The question is which of 8 crystals of space group Pm-3m has a Young's modulus of 163.41 GPa, within 20.00 GPa. The Young's modulus is calculated for one candidate at a time, with PBEsol in the unnamed plane-wave code.

The following table lists the mean nearest-neighbour distance of the candidates. Each value is taken from earlier calculations.

| candidate | mean nearest-neighbour distance (Å) |
|---|---|
| Al4SbAs3 | 2.688 |
| Hf3VN4 | 2.218 |
| Ti4C3N | 2.135 |
| Ba3InO | 2.933 |
| Y3InN | 2.577 |
| TiCr3N4 | 2.059 |
| Ti3CrN4 | 2.087 |
| Lu4SeS3 | 2.686 |

Within crystals of space group Pm-3m, crystals with a larger mean nearest-neighbour distance mostly show a lower Young's modulus. This comes from earlier results. It guides which candidate we try.

The search begins with TiCr3N4, which gives 395.76 GPa. This is above the target. A larger mean nearest-neighbour distance should help. Y3InN has a mean nearest-neighbour distance of 2.577 Å, and its result is 168.51 GPa. This crystal meets the target within the tolerance. No further candidates are needed.